# Finding the biaxial strain in the (100) plane that gives LiAgBrCl (P4/mmm) a chosen volume per atom

At what biaxial strain in the (100) plane does the volume per atom of LiAgBrCl (P4/mmm) come to 21.684 Å³, within 0.050 Å³? I answered this with PBE calculations in VASP 6.6.1. In practice, runs were possible at the following settings and no others: -2.4, -1.2, 0, +1.2 and +2.4 %.

The first run, at +2.4 %, gives 22.430 Å³. It is known that stretching a crystal usually gives it more volume. As the result up to this point was too high, this pointed towards 0 %, which gave 21.924 Å³. A linear estimate based on the last two runs gives about -1.1 %. The nearest available setting is -1.2 %, and there the result is 21.698 Å³. This is within the tolerance, so the search ended here.